### Finding the biaxial strain in the (11-20) plane that gives ScAlO3 (R32) a target strain normal to the plane

I look for the biaxial strain in the (11-20) plane that gives ScAlO3 (R32) a strain normal to the plane of −0.632 %, within 0.100 %. Method: PBEsol, run in Quantum ESPRESSO. My choice is limited to -1.5, -0.75, +0.75 and +1.5 %.

At +1.5 % the result is −1.154 %. Current result: too low. Because a crystal that is stretched in a plane usually gets thinner across it, the next setting is −0.75 %. It gives 0.587 %. A straight line through the last two runs reaches the target at about +0.83 %. The nearest setting available is +0.75 %, which gives −0.585 %. This result is within the tolerance, so no further runs are needed.

The runs described above, in the order they were made:

| strain (%) | normal strain (%) |
|---|---|
| 1.5 | −1.154 |
| −0.75 | 0.587 |
| 0.75 | −0.585 |